We searched 11 films with (110) faces for one with an ionisation energy of 5.020 eV, within 0.060 eV, computing the ionisation energy of each candidate in turn with PBE in GPAW. Earlier calculations give the band gap of each candidate, listed below.

```
candidate,crystal structure,film,band gap (eV)
GaSb(110),zinc blende,13.2 Å,0.42
SiGe(110),Imm2,"6.9 Å, H-capped",1.18
YPbPS(110),P4/mmm,5.8 Å,0.32
CaV2O6(110),C2/m,13.8 Å,2.49
Ge(110),diamond,"10.2 Å, H-capped",0.60
CdTe(110),zinc blende,9.4 Å,1.38
RbNaHI(110),P4mm,9.2 Å,3.10
CsTlBrCl(110),P4mm,3.4 Å,3.20
Al3PN2(110),Cmc2_1,10.1 Å,2.20
MgTe(110),zinc blende,6.9 Å,2.33
NaBr(110),rock salt,6.4 Å,3.39
```

In earlier results for films with (110) faces, the ionisation energy was mostly higher where the band gap was larger. The search uses this as a guide. Starting with RbNaHI(110), we obtain 4.568 eV. This is too low, so we turned to a crystal with a larger band gap: NaBr(110), whose band gap is 3.39 eV, gives 5.803 eV. The last two results, taken on a straight line, call for a band gap near 3.21 eV, and the best match remaining, CsTlBrCl(110) with 3.20 eV, gives 5.205 eV. Taken together, the results so far and the rule guiding the search place the wanted crystal at a band gap between 3.10 eV and 3.20 eV, but none of the remaining untried candidates falls in that range. The closest result was that of CsTlBrCl(110), at 5.205 eV, so the search ends here after three runs without a match.